Among 11 point defects in crystals that contain cobalt, we search for one with a defect formation energy of 4.4 eV within 0.1 eV, calculating each candidate separately with PBEsol in Quantum ESPRESSO.

The maximum shift of a host atom of each candidate is known from earlier calculations and is listed in the table below.

```
candidate	crystal structure	defect	max. shift of a host atom (Å)
Cr2CoO4	spinel	Co vacancy, cell of 27 atoms	0.11
MnGaCo2	Heusler	Co vacancy, cell of 31 atoms	0.11
VAlFeCo	F-43m	Co vacancy, cell of 31 atoms	0.09
NbCo3	Cu3Au type	Nb vacancy, cell of 31 atoms	0.11
Zn11Co2	I-43m	Co vacancy, cell of 25 atoms	0.09
TiNbCo4	F-43m	Nb-on-Ti antisite, cell of 24 atoms	0.02
CoP3	Im-3	P-on-Co antisite, cell of 32 atoms	0.15
CoNi	R-3m	Co-on-Ni antisite, cell of 32 atoms	0.01
Mn2Co21B6	Fm-3m	Mn-on-Co antisite (14-fold site), cell of 29 atoms	0.04
Al2CoRu	Heusler	Al-on-Ru antisite, cell of 32 atoms	0.09
V2Co3Si4	P-3m1	Co vacancy (next to 8 Si), cell of 35 atoms	0.07
```

Earlier results for point defects in crystals that contain cobalt show that those with a larger maximum shift of a host atom mostly have a higher defect formation energy. This guides the choice of the next candidate.

A first calculation on the Co vacancy in Cr2CoO4 returns 0.2 eV.

Too low, then. Next is the P-on-Co antisite in CoP3, whose maximum shift of a host atom of 0.15 Å is larger, and it yields 4.4 eV.

Here we have found the crystal in question, and no further run is needed.